At which strain along [0001] under uniaxial stress does the mean nearest-neighbour distance of Mg2ZnO3 (P-3m1) reach 2.117 Å, within 0.001 Å? Calculations with PET-OMAD-S in UPET answer this. Only the settings -1, 0, +1 and +2 % are available for the runs, so the answer has to be one of these.

A first run is made at 0 %, and it gives 2.109 Å. The value so far is too low. Since stretching a crystal usually moves its atoms apart, the next setting to try is +1 %, which gives 2.113 Å. A straight line through the last two runs reaches the target at about +2.0 %. The nearest available setting is +2 %, which gives 2.117 Å. Since this value lies within the tolerance, no further run is needed.